Calculations with rSCAN in VASP were made to find at which share of In replaced by Al the band gap of In4BP5 (Cm) would come to 1.046 eV, with a tolerance of 0.050 eV. The atomic positions and cells had been relaxed with r2SCAN before the present calculations were made. No settings other than 0, 25, 50, 75 and 100 % could be used for the runs.

A first run was made at 75 %. It gave 1.152 eV. The value was too high. Since one run alone did not indicate the direction, a second one followed at 50 %, giving 1.026 eV.

With this value inside the tolerance, the search was complete after two runs. An interpolation between the runs placed a value of exactly 1.046 eV at about 54.0 %.